Using PBEsol in VASP, we determined the strain along [010] under uniaxial stress required for the band gap of TaNb2VO10 (Pm) to equal 1.491 eV within 0.010 eV. Runs are available at -2, -1, 0, +1 and +2 % and at no other settings.

The search started at 0 %, where the value obtained was 1.429 eV.

The value is too low, and one point alone does not indicate the direction of the trend. A second run at -2 % gave 1.540 eV.

The last two results, joined by a straight line, point to about -1.1 %. A calculation at the nearest available setting, -1 %, gave 1.485 eV.

The result is within the tolerance, and no further runs were needed. In total the search took three runs.